## Identification of a crystal with a given minimum direct gap among films that contain zinc

Among 10 films that contain zinc, we seek a crystal whose minimum direct gap equals 0.6 eV to within 0.1 eV. Candidates are calculated one after the other with LDA, using GPAW.

Earlier calculations provide the mean nearest-neighbour distance for all candidates. These values are collected below.

| candidate | crystal structure | film | mean nearest-neighbour distance (Å) |
|---|---|---|---|
| MgZn2S3(010) | Cm | 17.2 Å | 2.2911 |
| Zn2SeS(11-20) | P3m1 | 7.7 Å | 2.2827 |
| ZnGeN2(100) | Pna2_1 | 5.4 Å | 1.7945 |
| ZnGeAs2(110) | I-42d | 7.9 Å | 2.3833 |
| Zn2AsBr(11-20) | R3m | 8.1 Å | 2.3632 |
| ZnCd2SeS2(010) | Cm | 8.0 Å | 2.3425 |
| ZnS(10-10) | wurtzite | 13.0 Å | 2.2484 |
| BaZn2As2(010) | Pnma | 6.3 Å | 2.5712 |
| MgZnO2(001) | – | 8 Å, Zn at the surface | 2.0812 |
| Zn2Ge2As3P(110) | – | 8 Å, P at the surface | 2.3427 |

In earlier results for films that contain zinc, the mean nearest-neighbour distance and the minimum direct gap mostly move in opposite directions, a larger mean nearest-neighbour distance corresponding to a smaller minimum direct gap. This trend directs the search.

Starting with Zn2AsBr(11-20), one obtains 1.1 eV.

Since the value is too high, the search moves to a larger mean nearest-neighbour distance and takes BaZn2As2(010) (2.5712 Å), which yields 0.6 eV.

Since this crystal matches the target of 0.6 eV, the search concludes with it.